The question was at which pressure the density of Eu (bcc) would come to 8.77 g/cm³, with a tolerance of 0.20 g/cm³. Calculations with PBEsol in the unnamed plane-wave code were used to answer it. Runs could be carried out only at -2, -1, 0, 0.3, 0.7, 1.5, 3, 5, 7.5 and 10 GPa.

At −2 GPa, the first calculation gave 5.61 g/cm³.

So far the value had been too low. It is established that pressure raises the density, so 0.7 GPa was chosen for the next run, and it gave 6.92 g/cm³.

A linear estimate from the last two runs put the target at about 4.51 GPa, so we ran at 5 GPa, the closest setting available. It gave 8.24 g/cm³.

The last two runs, joined by a straight line, pointed to about 6.73 GPa. The next run was therefore made at 7.5 GPa, the nearest available setting, and gave 8.86 g/cm³.

This met the requirement, and no further runs were made.